The aim is to find, among 9 sheets that contain oxygen, one with an electron affinity of 2.1 eV, within 0.2 eV. Candidates are calculated one by one with r2SCAN in VASP 6.6.1. The crystal structures had been relaxed beforehand with PBE+D3(BJ). Earlier calculations give the band gap of each candidate:

<table>
<tr><th>candidate</th><th>form</th><th>band gap (eV)</th></tr>
<tr><td>AlClO</td><td>3 layers</td><td>6.68</td></tr>
<tr><td>WO2</td><td>4 layers</td><td>1.19</td></tr>
<tr><td>NiO2</td><td>4 layers</td><td>1.25</td></tr>
<tr><td>LaBiS2O</td><td>2 layers</td><td>0.83</td></tr>
<tr><td>ZrP2H2O6</td><td>single layer</td><td>4.90</td></tr>
<tr><td>PbO</td><td>2 layers</td><td>2.77</td></tr>
<tr><td>SnO</td><td>4 layers</td><td>0.40</td></tr>
<tr><td>Mg2H2O3</td><td>single layer</td><td>3.42</td></tr>
<tr><td>VClO</td><td>2 layers</td><td>0.15</td></tr>
</table>

In earlier results for sheets that contain oxygen, the electron affinity is mostly smaller when the band gap is larger. This is used to choose the next candidate.

Run 1 is NiO2. Its electron affinity is 7.3 eV. The value is above the target, so AlClO comes next. Its band gap, 6.68 eV, is larger, and its result is 1.6 eV. This is too low, so the next candidate has a smaller band gap: ZrP2H2O6, with 4.90 eV. It gives 2.0 eV. This is the crystal that was looked for, after three runs.